## Finding the share of Hf replaced by Sc at which HfN (rock salt) reaches a target transverse speed of sound

This search varies the share of Hf replaced by Sc for HfN (rock salt) until its transverse speed of sound comes within 0.1 km/s of 6.0 km/s. Each run uses PET-OMAD-S in UPET 0.3.1. Runs are possible only at 0, 25, 50, 75 and 100 %.

We start at 0 % and get 3.4 km/s. The opening run takes an extreme setting. Its value comes out too low, so only the settings on one side stay in play. Next is 25 %, which gives 3.8 km/s. The last step helped but did not go far enough. We push on to 50 %, which gives 4.3 km/s. The direction is right, but the step is too short. At 75 %, the value becomes 5.1 km/s. The step moves toward the target but stops short, so we go further, to 100 %, and obtain 6.1 km/s. That is within the tolerance. The search ends after five runs. By interpolation between the runs, exactly 6.0 km/s would lie near 97.5 %.